The task is to find, among 9 crystals of space group Fm-3m, one with a maximum zone-centre phonon frequency without LO shift of 721 cm⁻¹, to within 20 cm⁻¹. Each candidate needs its own MACE-MPA-0 calculation in MACE. For each candidate we already know the mean nearest-neighbour distance from previous calculations, as the table shows.

| candidate | mean nearest-neighbour distance (Å) |
|---|---|
| Ba2MgWO6 | 2.1729 |
| Mg2Sc6N | 2.4570 |
| ZrCd2SiO6 | 2.0074 |
| ScHg2SbO6 | 2.1643 |
| Zr6AlSnC2 | 2.4567 |
| Sr2NbAuO6 | 2.1911 |
| NaCa2OsO6 | 2.1032 |
| Li3Ge | 2.6974 |
| NaNdTa2O6 | 2.1738 |

Among crystals of space group Fm-3m, those with a larger mean nearest-neighbour distance mostly have a lower maximum zone-centre phonon frequency without LO shift in earlier results, and this guides our choice.

For Li3Ge, the first candidate, you obtain 374 cm⁻¹.

The value is too low. Next is Zr6AlSnC2, whose mean nearest-neighbour distance of 2.4567 Å is smaller, and the result is 410 cm⁻¹.

Too low, so you choose NaCa2OsO6, whose mean nearest-neighbour distance is smaller at 2.1032 Å. The calculation gives 827 cm⁻¹.

Joining the last two results by a straight line, you expect the target at a mean nearest-neighbour distance of about 2.1931 Å. You pick Sr2NbAuO6, at 2.1911 Å, and get 744 cm⁻¹.

The search ends here without a match. The results so far and the rule that guides the search place the mean nearest-neighbour distance of the wanted crystal between 2.1911 Å and 2.4567 Å, but none of the untried candidates lies in that range. The closest result is that of Sr2NbAuO6, at 744 cm⁻¹.